We look for the biaxial strain in the (0001) plane at which CdSe (wurtzite) has a volume per atom of 28.468 Å³. A deviation of up to 0.060 Å³ is accepted. The calculations use PBE+D3(BJ) in CP2K 2026.2. Calculations are available only at -3, -2, -1 and 0 %.

A first calculation at 0 % yields 28.896 Å³. The last value was too high. It is known that stretching a crystal usually gives it more volume. We therefore try -1 %. With this setting the result is 28.582 Å³. The last step went the right way but not far enough. The next run is at -3 %, further on. It gives 27.940 Å³. The target falls between the runs at -3 % and -1 %. A run at -2 %, which lies in between, gives 28.262 Å³. Between -2 % and -1 % the result passes the target of 28.468 Å³. Neither of these neighbouring settings lands within the tolerance. There is no further setting between them. The closest is -1 %, giving 28.582 Å³. Linear interpolation places the target at about -1.4 %.